The aim is to find the biaxial strain in the (001) plane that brings the volume per atom of TaNbO5 (Pmm2) to 12.863 Å³, with a tolerance of 0.020 Å³. Runs were done with SevenNet-l3i5+D3(BJ) in SevenNet. Apart from -1, 0, +1 and +2 %, no settings are accessible to the runs.

At 0 %, a value of 12.693 Å³ is obtained.
The value so far is too low. Since stretching a crystal usually gives it more volume, the next run uses +2 %, which gives 13.021 Å³.
A straight line through the last two runs reaches the target at about +1.0 %. The nearest available setting is +1 %, which gives 12.853 Å³.
That lies within the tolerance, and no further runs were needed.

Each of the runs discussed above is collected in the table that follows, ordered as they were run.

| strain (%) | volume per atom (Å³) |
|---|---|
| 0 | 12.693 |
| 2 | 13.021 |
| 1 | 12.853 |